Screening films that contain indium for a chosen electron affinity

We now ask which of 9 films that contain indium has an electron affinity of 4.425 eV, within 0.060 eV, calculating the electron affinity for one candidate at a time with LDA in PySCF 2.15.1. The geometries entering these calculations come from a prior relaxation with PBE. Earlier calculations provide the band gap for each of the candidates, and we collect these values in the table that follows.

| candidate | crystal structure | film | band gap (eV) |
|---|---|---|---|
| InAs(110) | zinc blende | 8.8 Å | 0.71 |
| InBP2(11-20) | P3m1 | 3.7 Å | 0.84 |
| Li4In2Te3(111) | – | 11 Å, In at the surface | 1.62 |
| AlInAs2(11-20) | R3m | 8.4 Å | 1.17 |
| AlIn2As2P(010) | Cm | 6.3 Å | 0.57 |
| Al2InP3(11-20) | P3m1 | 6.0 Å | 0.55 |
| InP(110) | zinc blende | 10.5 Å | 0.90 |
| AlInSbAs(110) | P222_1 | 13.1 Å | 0.79 |
| YScInN3(010) | – | 7 Å, Y at the surface | 1.10 |

Among films that contain indium, a larger band gap has mostly gone together with a smaller electron affinity in earlier results. We use this trend to decide which candidate to try next. The search opens with Li4In2Te3(111), whose calculated electron affinity is 2.989 eV. As the last result is too low, we pick InP(110), whose band gap of 0.90 eV is smaller, and find 4.548 eV. This is too high, so a crystal with a larger band gap is chosen next: YScInN3(010), with a band gap of 1.10 eV. It gives 3.228 eV. So the search comes to an end without finding the crystal. If the guiding rule holds, its band gap ought to lie between 0.90 eV and 1.10 eV, and the results gathered so far agree with that, but no candidate we have not yet tried has a band gap in this range. The closest value we obtained was 4.548 eV, for InP(110).